# Biaxial strain in the (10-10) plane as a control parameter for the mean nearest-neighbour distance of VIr6Re (P-6m2)

Calculations at the PET-OMat-S level with UPET were used to find the biaxial strain in the (10-10) plane for which the mean nearest-neighbour distance of VIr6Re (P-6m2) equals 2.6856 Å to within 0.0030 Å. Only the settings -1.5, -0.75, 0, +0.75 and +1.5 % could be sampled in the calculations.

A value of 2.7243 Å resulted from the initial run at +1.5 %. The value obtained so far was too high. Since stretching a crystal usually moves its atoms apart, the search moved to +0.75 %, which gave 2.7133 Å. The last step went in the right direction but not far enough, so -0.75 % was tried next. It gave 2.6853 Å. This result agrees with the target within the tolerance, so that no further runs were required. Exactly 2.6856 Å would be reached at approximately -0.734 %, as estimated by interpolation between the runs.